Question: which of 12 crystals of space group P4/mmm that contain rhodium has a heat capacity at 300 K of 24.3 J/(K·mol of atoms), within 0.1 J/(K·mol of atoms)? We calculate the heat capacity at 300 K one candidate at a time, using PET-OMAD-S in UPET.

Each candidate comes with a known mean atomic mass, shown here.

<table>
<tr><th>candidate</th><th>mean atomic mass (u)</th></tr>
<tr><td>ScAlRh2</td><td>69</td></tr>
<tr><td>PdRh</td><td>105</td></tr>
<tr><td>NbCo2Rh</td><td>78</td></tr>
<tr><td>TaCo2Rh</td><td>100</td></tr>
<tr><td>TaRh</td><td>142</td></tr>
<tr><td>CuRh</td><td>83</td></tr>
<tr><td>ZnAlRh2</td><td>75</td></tr>
<tr><td>Al2NiRh</td><td>54</td></tr>
<tr><td>PtRh</td><td>149</td></tr>
<tr><td>NbRhIr2</td><td>145</td></tr>
<tr><td>NbRh</td><td>98</td></tr>
<tr><td>Al2RhIr</td><td>87</td></tr>
</table>

The choice is guided by earlier results for crystals of space group P4/mmm that contain rhodium. They show that a higher mean atomic mass mostly comes with a higher heat capacity at 300 K. Candidate 1 is NbCo2Rh. It gives 23.3 J/(K·mol of atoms). The result is below the target. The next candidate should have a higher mean atomic mass. We take PdRh, whose mean atomic mass is 105 u, and get 24.3 J/(K·mol of atoms). With 24.3 J/(K·mol of atoms), PdRh is close enough to 24.3 J/(K·mol of atoms). We stop here after two runs.